## The biaxial strain in the (010) plane at which Zn2SiGeN4 (Pc) reaches a given band gap

To find the biaxial strain in the (010) plane at which Zn2SiGeN4 (Pc) has a band gap of 2.99 eV (within 0.03 eV), calculations were run with LDA using GPAW. The crystal structures had been relaxed with PBEsol before these calculations were made. The settings covered by the runs are -3, -1.5, 0, +1.5 and +3 %. No other settings can be checked with this data.

The search starts at 0 %, where the result is 2.77 eV. This is too low. With one run it is not yet clear which way to go, so a second run is made at +3 %. It gives 2.34 eV. A linear estimate from the last two runs gives about -1.5 %. The next run is therefore at -1.5 %, the nearest available setting, and the result is 2.90 eV. That moved toward the target without reaching it. Going further, to -3 %, gives 2.99 eV. Since this falls within the tolerance, the search is complete.